## Finding the pressure that gives NbW (CsCl type) a wanted Fermi velocity

Question: at what pressure is the Fermi velocity of NbW (CsCl type) equal to 8.402 ×10⁵ m/s, within 0.050 ×10⁵ m/s? Method: LDA calculations with Elk. Before these calculations, the structures had been relaxed with a different method, PBE. The choice is limited to 0, 4, 8 and 16 GPa, the only settings at which runs can be made.

The first run, at 0 GPa, gives 8.080 ×10⁵ m/s. The first result, taken at an end of the range, was too low. That leaves settings on one side only, so we go on with 4 GPa, which yields 8.375 ×10⁵ m/s. That is close enough to 8.402 ×10⁵ m/s, so we stop.